## Finding the strain along [0001] under uniaxial stress at which Fe7O8 (R-3m) reaches a chosen maximum atomic spin moment

Calculations with PBEsol in GPAW 26.7.0 are used to find out which strain along [0001] under uniaxial stress brings the maximum atomic spin moment of Fe7O8 (R-3m) to 3.53 μB, to within 0.01 μB. Calculations can only be carried out at the following settings: -4.5, -3, -1.5 and 0 %.

The search starts at 0 %, where the result is 3.58 μB. Since the first result was too high and it came from the setting at the very end of the range, the search had to move in the only direction left. This led to -1.5 %, which gave 3.56 μB. This moved in the right direction, but not by enough. A run further on, at -4.5 %, gives 3.50 μB. Following a straight line through the last two points, the target should be reached at about -3.0 %. At -3 %, the closest setting available, the result is 3.53 μB. This result is close enough to the target of 3.53 μB, and the search stops after four runs.